This section searches 17 crystals that contain aluminium for a band gap of 4.68 eV, within 0.20 eV. Each candidate is calculated in turn with PW91 in VASP.

Previous calculations provide the volume per atom of all candidates. The table below lists them.

```
candidate,volume per atom (Å³)
YScAl2N4 (C2),11.1
AlN (NiAs type),8.6
AlGa2As2N (Imm2),18.7
AlGa2P2N (Imm2),17.1
AlN (zinc blende),10.6
ScAl2GaN4 (P-42m),11.9
Al4CuRu (P4/nmm),16.6
YAl2InN4 (P-42m),13.6
MnAl2Co (P4/mmm),12.1
AlNi (Cmcm),12.7
Al2GaInN4 (P-42m),12.1
LiAlGe (P4/nmm),18.5
ScAlO3 (R-3c),9.7
NbAl6W (Cmmm),15.6
Al2GaSb2As (Imm2),27.9
Al2InBN4 (P-42m),10.4
KAlGe (P4/nmm),26.3
```

Within crystals that contain aluminium, the band gap is mostly smaller where the volume per atom is larger. This rule from earlier results directs the search.

The search starts with YScAl2N4. The result is 1.07 eV. This is below the target. The next crystal is AlN (NiAs type), whose volume per atom of 8.6 Å³ is smaller. It gives 4.78 eV. The tolerance is met. The search ends after two runs.